Calculations with PET-OMat-S, run in UPET, are used here to find the share of Ti replaced by Hf that brings the lattice parameter c of Ti2SiGe (Pmmm) to 4.44 Å within 0.03 Å. Runs are possible at 0, 25, 50, 75 and 100 %, and at no other settings.

At 25 %, the starting point, the result is 4.61 Å. Too high, then. To learn which way the value moves, a second calculation at 0 % follows, and it yields 4.46 Å. That meets the target within the tolerance, so no further runs are needed.